Calculations with r2SCAN+SOC in the unnamed plane-wave code are used to find which of 13 crystals that contain germanium has a density of 5.546 g/cm³. Candidates are taken one by one, and a deviation of up to 0.200 g/cm³ is accepted. The table below gives the mean atomic mass of each candidate, known in advance.

\begin{tabular}{lrr}
\hline
candidate & structure & mean atomic mass (u) \\
\hline
Cu7Ge & Fm-3m & 64.7 \\
Na2CdGe & F-43m & 57.8 \\
Ge2Pb3C & P3m1 & 129.8 \\
Cd2SiGeP4 & I-4 & 56.2 \\
ZrGeN2 & P-6m2 & 48.0 \\
SrCu2Ge2 & I4/mmm & 72.0 \\
TiWSi2Ge2 & F222 & 72.2 \\
Pt3Ge & I4/mcm & 164.5 \\
CrWSi2Ge2 & Amm2 & 72.9 \\
ZnGeN2 & Pna2\_1 & 41.5 \\
GeC & P3m1 & 42.3 \\
Ge2B13 & R-3m & 19.1 \\
Ge2Sn3C & P3m1 & 85.6 \\
\hline
\end{tabular}

Among crystals that contain germanium, a higher mean atomic mass mostly goes with a higher density, according to earlier results. The search uses this as a guide.

Cu7Ge is calculated first. The result is 9.050 g/cm³.

Too high. The search moves to a lower mean atomic mass and takes Ge2B13 (19.1 u). Its result is 3.394 g/cm³.

A straight line through the last two results puts the target at a mean atomic mass of about 36.4 u. Of the remaining candidates, ZnGeN2 comes nearest, with 41.5 u, and gives 6.075 g/cm³.

Given the rule of the search and the results of three runs, the wanted mean atomic mass should be between 19.1 u and 41.5 u. No candidate that has not yet been tried has a value in that span, so the search ends without a match. The best result was 6.075 g/cm³, for ZnGeN2.